# Finding the biaxial strain in the (001) plane that gives In2CdO4 (Imma) the wanted density

Calculations with MACE at the MACE-MPA-0 level are employed to determine the biaxial strain in the (001) plane at which the density of In2CdO4 (Imma) equals 6.632 g/cm³ within 0.005 g/cm³. In practice this question can only be addressed at -0.75, 0, +0.75 and +1.5 %, since these are the only settings at which runs are possible.

At 0 %, the initial calculation yields 6.695 g/cm³. The result so far was too high, and since stretching a crystal usually lowers its density, the next run used +0.75 %, which gave 6.660 g/cm³.

A straight line through the last two runs reaches the target at about +1.35 %, and the nearest available setting, +1.5 %, gives 6.629 g/cm³. This lies within the tolerance, and the search ended there.

Each of the calculations discussed above is listed in the table that follows, in the order in which it was run.

| strain (%) | density (g/cm³) |
|---|---|
| 0 | 6.695 |
| 0.75 | 6.660 |
| 1.5 | 6.629 |